**Which strain along [0001] under uniaxial stress gives Zr5Hf3N8 (P-6m2) the wanted volume per atom**

The task was to set the strain along [0001] under uniaxial stress so that Zr5Hf3N8 (P-6m2) had a volume per atom of 11.796 Å³, within 0.010 Å³. Calculations with r2SCAN in VASP answered it. The answer had to come from runs at -1.5, -0.75, 0, +0.75 and +1.5 %. Those were the only settings allowed.

We started at 0 %. The result was 11.857 Å³. Stretching a crystal usually gives it more volume. The value so far was too high, so this fixed the side to search. We ran -0.75 % and obtained 11.800 Å³. The target was 11.796 Å³, and this result fell within the tolerance. The search ended.